## Screening nitrogen-doped crystals for a target maximum gap near the Fermi level

Among 9 nitrogen-doped crystals, one with a maximum gap near the Fermi level of 1.14 eV, within 0.09 eV, is sought. Calculations with rev-vdW-DF2 in VASP are run one candidate at a time. Earlier calculations report the change in volume per atom for all candidates. The values are collected in the following table.

| candidate | crystal structure | defect | change in volume (%) |
|---|---|---|---|
| Sn2H2S | C2/m | N-doped, cell of 30 atoms | -3.736 |
| GeSnO2 | P4/nmm | N-doped, cell of 32 atoms | -0.986 |
| WMoS4 | P-6m2 | N-doped, −1% biaxial strain in the (0001) plane, cell of 24 atoms | -0.941 |
| Mg2H2O3 | P-3m1 | N-doped, cell of 28 atoms | 1.968 |
| GeS | Pnma | N-doped, cell of 32 atoms | -1.219 |
| PbC2O4 | P-1 | N-doped, cell of 28 atoms | -0.037 |
| ZnSnS2 | R-3m | N-doped, cell of 32 atoms | -6.568 |
| CrWSe2S2 | P3m1 | N-doped, cell of 24 atoms | -1.300 |
| AlClO | Pmmn | N-doped, cell of 24 atoms | 0.747 |

For nitrogen-doped crystals, earlier results link the change in volume per atom and the maximum gap near the Fermi level. A larger change in volume per atom mostly means a larger maximum gap near the Fermi level. The choice of candidates follows this rule.

The search begins with N-doped CrWSe2S2. Its maximum gap near the Fermi level is 0.21 eV. The value falls short of the target. N-doped PbC2O4, whose change in volume per atom is larger at -0.037 %, is calculated next. It gives 1.12 eV. The result is close enough to the target of 1.14 eV. This crystal is the answer, found after two runs.